Selection among crystals of three elements by bulk modulus

Problem: from 13 crystals of three elements, find a crystal with a bulk modulus of 115.3 GPa (tolerance 7.0 GPa). The bulk modulus is computed with PET-MAD-S 1.6 in UPET 0.3.1 for one candidate at a time. Values of volume per atom, known from earlier calculations, are as follows for each candidate.

```
candidate  structure  volume per atom (Å³)
MgCdSe2        P-4m2                27.482
MgPb3Se4        R-3m                27.205
Mg6Te5Se       P-3m1                25.321
In2CS            R3m                20.904
PtSnSe4         Imma                25.768
TaIrSi2       Pmn2_1                14.284
NbAl10W         P312                15.517
Zr2SnN4         Imma                13.437
Nb2V2N5           Cm                10.317
Cu2PdO4       I4_1/a                10.305
LaRu3B2       P6/mmm                13.649
GePbB12       P4/mmm                10.215
Zr2GaSb3       P-4m2                22.699
```

For crystals of three elements, earlier results suggest that a larger volume per atom usually comes with a lower bulk modulus, so the choice follows that trend.

First, MgCdSe2 is calculated, with a bulk modulus of 47.9 GPa.

Since the value falls short of the target, we turn to a crystal with a smaller volume per atom, In2CS (20.904 Å³). Its result is 72.9 GPa.

This is too low, so a crystal with a smaller volume per atom is taken next: NbAl10W, with 15.517 Å³. It gives 111.3 GPa.

With a result this close to 115.3 GPa, this crystal is the one looked for, and the search is complete.